### Which of the sheets that contain selenium has the target electron affinity?

Using PBE in CP2K, we go through 10 sheets that contain selenium one by one, looking for an electron affinity of 3.5 eV within 0.1 eV. For the structures, we relied on a prior relaxation with PBE+D3(BJ).

For each candidate, the band gap from earlier calculations is as follows.

```
candidate,form,band gap (eV)
Ta2Se5,2 layers,0.6
PtSn2Se4S2,single layer,1.1
WSe2,"parallel, Se over Se",1.5
WMoSe4,5 layers,0.9
Re3Te2Se2Br,single layer,0.8
ZrHf3Se4S4,2 layers,0.6
PtSe2,"parallel, Se over Se",0.9
Hf4PtSe2S8,single layer,0.9
HfSe2,5 layers,0.5
ZrHf3Se7S,2 layers,0.4
```

Among sheets that contain selenium, a larger band gap has mostly gone with a smaller electron affinity in earlier results. We use that to guide the choice.

1. Our first calculation is for WMoSe4 and gives 4.0 eV.
2. The result is too high, so the next band gap should be larger. PtSn2Se4S2 has 1.1 eV. It gives 4.6 eV.
3. The result for PtSn2Se4S2 moved away from the target, against the rule of thumb, so the band gap is clearly not all that counts. We carry on with the search. Being too high, this points towards a larger band gap. The candidate WSe2, with a band gap of 1.5 eV, gives 3.5 eV.

That fits the target of 3.5 eV, so this crystal is the answer.